The aim is to find, among 12 germanium-doped crystals that contain selenium, one with a substitution energy of 0.48 eV within 0.03 eV. Candidates are calculated one at a time with PBE+D3(BJ) in the unnamed plane-wave code.

From earlier calculations, the candidates have the following values of distance to the site's neighbours.

```json
[
  {"candidate": "Ga2In2Se3S", "crystal structure": "P3m1", "defect": "Ge-doped, cell of 32 atoms", "mean distance to neighbours (Å)": 2.60},
  {"candidate": "AlGaIn2Se3S", "crystal structure": "P3m1", "defect": "Ge-doped, cell of 32 atoms", "mean distance to neighbours (Å)": 2.59},
  {"candidate": "Al8Se5S3", "crystal structure": "Pm", "defect": "Ge-doped, cell of 32 atoms", "mean distance to neighbours (Å)": 2.50},
  {"candidate": "Ga8Se7S", "crystal structure": "Cm", "defect": "Ge-doped, cell of 32 atoms", "mean distance to neighbours (Å)": 2.50},
  {"candidate": "Al3Tl3TeSe5", "crystal structure": "Cm", "defect": "Ge-doped, cell of 36 atoms", "mean distance to neighbours (Å)": 2.71},
  {"candidate": "BiSbTe2Se", "crystal structure": "Cm", "defect": "Ge-doped, cell of 30 atoms", "mean distance to neighbours (Å)": 2.96},
  {"candidate": "Al4Se3S", "crystal structure": "P3m1", "defect": "Ge-doped, cell of 32 atoms", "mean distance to neighbours (Å)": 2.50},
  {"candidate": "GaIn3Te2Se2", "crystal structure": "P3m1", "defect": "Ge-doped, cell of 32 atoms", "mean distance to neighbours (Å)": 2.74},
  {"candidate": "Al4TeSeS2", "crystal structure": "P3m1", "defect": "Ge-doped, cell of 32 atoms", "mean distance to neighbours (Å)": 2.60},
  {"candidate": "GaIn2Se3", "crystal structure": "P1", "defect": "Ge-doped, cell of 36 atoms", "mean distance to neighbours (Å)": 2.60},
  {"candidate": "InSe", "crystal structure": "R3m", "defect": "Ge-doped, cell of 28 atoms", "mean distance to neighbours (Å)": 2.63},
  {"candidate": "Ga4Te2SeS", "crystal structure": "P3m1", "defect": "Ge-doped, cell of 32 atoms", "mean distance to neighbours (Å)": 2.62}
]
```

Earlier results for germanium-doped crystals that contain selenium show that those with a larger distance to the site's neighbours mostly have a lower substitution energy. This guides the choice of candidates.

1. For the first candidate, Ge-doped Al4Se3S, the substitution energy is found to be 1.54 eV.
2. As the value is above the target, Ge-doped BiSbTe2Se is tried next, having a larger distance to the site's neighbours (2.96 Å). It yields 0.50 eV.

This crystal fulfils the requirement. No further candidates are examined.